Search among crystals of space group I-4 that contain selenium for a given band gap

The question is which of 11 crystals of space group I-4 that contain selenium has a band gap of 0.42 eV, within 0.04 eV. The band gap is calculated with PBE in Quantum ESPRESSO, one candidate after the other.

Candidates and their known mean atomic mass:

| candidate | mean atomic mass (u) |
|---|---|
| La4ZnHgSe8 | 103.8 |
| SiSnSe4 | 77.1 |
| KIn2AgSe4 | 86.6 |
| ZnGa2Se4 | 74.4 |
| TiSnSe4 | 80.4 |
| GaPSe4 | 69.4 |
| Ga2CdSe4 | 81.1 |
| Hg2GeSe4 | 112.8 |
| TiCu2PbSe4 | 87.3 |
| La4MgHgSe8 | 100.9 |
| CaLa4CdSe8 | 95.7 |

The choice follows a trend seen in earlier results for crystals of space group I-4 that contain selenium. When the mean atomic mass is higher, the band gap is mostly smaller.

1. Candidate 1 is Ga2CdSe4, with a result of 1.33 eV.
2. The result is above the target. Next is La4ZnHgSe8, whose mean atomic mass is higher, at 103.8 u. It gives 1.45 eV.
3. La4ZnHgSe8 goes the wrong way. The mean atomic mass alone does not decide the result. We continue. To bring the value down, I chose Hg2GeSe4, whose mean atomic mass is higher at 112.8 u. Its result was 0.39 eV.

This crystal meets the target of 0.42 eV. The search ends here.